This search looks for the strain along [100] under uniaxial stress at which the density of HfMo3N4 (C2/m) equals 10.155 g/cm³, with a tolerance of 0.006 g/cm³. The calculations are done with MACE-MPA-0 in MACE. Runs can be performed at 0, +1.2, +2.4 and +3.6 % and at no other settings.

At 0 %, the starting point, the result is 10.192 g/cm³.
So far the result is too high. It is known that stretching a crystal usually lowers its density. The search therefore moves to +1.2 %, which gives 10.155 g/cm³.
The search ends here, after two runs. The result is within the tolerance.